The mean nearest-neighbour distance of Ti3Nb2N5 (R-3m) was to be brought to 2.1270 Å, within 0.0003 Å, by choice of the biaxial strain in the (10-10) plane. The runs used PBEsol in the unnamed plane-wave code. No runs were possible between or beyond the listed settings, which were -1.6, -0.8, 0, +0.8 and +1.6 %.

A first run at -0.8 % gave 2.1175 Å.

Because stretching a crystal usually moves its atoms apart and the value so far was too low, the setting 0 % was tried next. It gave 2.1270 Å. This was close enough to 2.1270 Å, and the search was closed after two runs.